Among 11 films with (11-20) faces that contain sulfur, which one reaches an ionisation energy of 5.704 eV, to within 0.060 eV? Candidates are calculated one by one with PBE in VASP 6.6.1. For each candidate, the table below lists the mean nearest-neighbour distance from earlier calculations.

<table>
<tr><th>candidate</th><th>crystal structure</th><th>film</th><th>mean nearest-neighbour distance (Å)</th></tr>
<tr><td>CdS(11-20)</td><td>wurtzite</td><td>8.4 Å</td><td>2.505</td></tr>
<tr><td>CdPb3S4(11-20)</td><td>R-3m</td><td>8.3 Å</td><td>2.677</td></tr>
<tr><td>SnPbTeS(11-20)</td><td>R3m</td><td>4.4 Å</td><td>2.760</td></tr>
<tr><td>Cd5Se4S(11-20)</td><td>R3m</td><td>6.5 Å</td><td>2.599</td></tr>
<tr><td>Zn3Se2S(11-20)</td><td>P3m1</td><td>4.0 Å</td><td>2.338</td></tr>
<tr><td>Cd3TeSeS(11-20)</td><td>P3m1</td><td>8.8 Å</td><td>2.608</td></tr>
<tr><td>Zn4CdTeS4(11-20)</td><td>R3m</td><td>8.0 Å</td><td>2.357</td></tr>
<tr><td>Zn3Cd2S5(11-20)</td><td>R3m</td><td>6.0 Å</td><td>2.362</td></tr>
<tr><td>TlBiS2(11-20)</td><td>R-3m</td><td>4.2 Å</td><td>2.694</td></tr>
<tr><td>K2Ge2CS(11-20)</td><td>P3m1</td><td>7.0 Å</td><td>2.433</td></tr>
<tr><td>ZnS(11-20)</td><td>P6_3mc</td><td>9.6 Å</td><td>2.308</td></tr>
</table>

For films with (11-20) faces that contain sulfur, those whose mean nearest-neighbour distance is larger have mostly had an ionisation energy that is lower, according to earlier results. That guides which candidate comes next.

The first candidate is CdS(11-20), and its ionisation energy comes out as 6.130 eV. Too high, so I pick Cd3TeSeS(11-20), whose mean nearest-neighbour distance is larger at 2.608 Å. Its result is 5.602 eV. The last two results, on a straight line, call for a mean nearest-neighbour distance near 2.588 Å. Cd5Se4S(11-20) comes closest with 2.599 Å and gives 5.702 eV. That matches the target of 5.704 eV, and the search stops after three runs.